### Setting the mean nearest-neighbour distance of NbAl2Ni (I-4m2) through the biaxial strain in the (001) plane

We determine the biaxial strain in the (001) plane for which the mean nearest-neighbour distance of NbAl2Ni (I-4m2) comes to 2.71 Å, within 0.01 Å, by a sequence of calculations with MACE-MPA-0 in MACE. At settings other than -1.5, 0, +1.5 and +3 %, no runs could be done.

At −1.5 %, the first calculation yields 2.63 Å. The current result is too low, and stretching a crystal usually moves its atoms apart. This fixes the side on which the next setting is chosen. At 0 % the calculation gives 2.67 Å.

Drawing a straight line through the two most recent results gives an estimate of about +1.5 %. At the nearest available setting, +1.5 %, the value is 2.71 Å. With this value the tolerance is met, and the search is complete.